Using HSE06@PBE in GPAW, I vary the biaxial strain in the (0001) plane until the band gap of Mg4TeSeS2 (P3m1) is 2.39 eV to within 0.02 eV. All geometries come from an earlier relaxation with PBEsol. For this, I am restricted to runs at -2, -1, 0, +1 and +2 %.

Run 1 at 0 %: 2.24 eV. That is too low, and one run does not tell me which way to go, so I made a second run at -1 %. It gives 2.15 eV. By a straight line through the last two results, the target lies at about +1.7 %. I ran the nearest setting, +2 %, and got 2.38 eV. This is within tolerance, so the search ends after three runs.